Strain along [0001] under uniaxial stress as a control on the uniaxial stress of Sn3N4 (P6_3/m)

The aim is to find the strain along [0001] under uniaxial stress at which Sn3N4 (P6_3/m) attains a uniaxial stress of 5.968 GPa, to within 0.600 GPa. Calculations with PBE in VASP 6.6.1 provide the answer. Only the settings -3, -1.5, +1.5 and +3 % enter the calculations, so the answer must come from among them.

A first run at -1.5 % returns -3.211 GPa.

The value so far is too low. Since more stretching needs more tensile stress, the search moves to +3 %, which gives 5.758 GPa.

This is within the tolerance of the target value, so the search ends.